Using UPET with PET-OMat-S, a series of runs is made to locate the biaxial strain in the (0001) plane at which the in-plane stress of TiSiC2 (P3m1) matches 2.9 GPa to within 0.6 GPa. Runs may be carried out at -2, -1, +1 and +2 %, and at no other settings.

A first calculation at -2 % returns -7.0 GPa. It is known that more stretching needs more tensile stress. With the present value too low, the search therefore moves to -1 %, which returns -3.3 GPa. A straight line through the last two runs reaches the target at about +0.7 %. The nearest available setting is +1 %, which gives 2.8 GPa. The target is reached to within tolerance, and the search ends.